**Finding the strain along [111] under uniaxial stress at which Li2O (antifluorite) reaches the wanted maximum zone-centre phonon frequency without LO shift**

This report tracks a search for the strain along [111] under uniaxial stress that brings the maximum zone-centre phonon frequency without LO shift of Li2O (antifluorite) to 527 cm⁻¹ within 1 cm⁻¹, using PBEsol in VASP. Calculations can be run at 0, +1.5, +3 and +4.5 % and at no other settings.

Starting at 0 % gives 539 cm⁻¹.

Result of the first run: too high, at the end of the range of settings. The search therefore continues on the one remaining side, with +3 %, which gives 530 cm⁻¹.

A linear estimate from the last two runs puts the target near +4.0 %. We run at +4.5 %, the closest available setting, and get 527 cm⁻¹.

This is within tolerance of the target, so the search ends.